### Screening crystals that contain nitrogen for a target effective hole mass

Using PySCF and LDA, the effective hole mass of 11 crystals that contain nitrogen is calculated candidate by candidate until one reaches 0.468 mₑ within 0.040 mₑ. All geometries come from an earlier relaxation with PBEsol. Earlier calculations give the following values of minimum direct gap for the candidates.

\begin{tabular}{lrr}
\hline
candidate & structure & minimum direct gap (eV) \\
\hline
HfSi5N8 & F-43m & 3.424 \\
AlGaIn2N4 & P3m1 & 0.516 \\
AlGa2N3 & P6\_3mc & 2.511 \\
Li3N & P6/mmm & 1.498 \\
GaN & zinc blende & 1.735 \\
GaAlN2 & P-4m2 & 2.881 \\
BN & zinc blende & 8.721 \\
YAlN2 & P-4m2 & 2.102 \\
GaN & wurtzite & 1.894 \\
Sc2AlGaN4 & P3m1 & 2.804 \\
Al2GaInN4 & P-42m & 1.979 \\
\hline
\end{tabular}

To guide the choice, we use a trend from earlier results for crystals that contain nitrogen: those with a larger minimum direct gap mostly have a larger effective hole mass.

A first calculation on HfSi5N8 returns 1.272 mₑ.

To bring the result down, the search picks a crystal with a smaller minimum direct gap: GaN (zinc blende) (1.735 eV). It gives 0.352 mₑ.

Next, a linear estimate gives a minimum direct gap of about 1.948 eV, and Al2GaInN4, with 1.979 eV, is the closest candidate left. It gives 0.492 mₑ.

Since this crystal meets the target, the search is complete after three runs.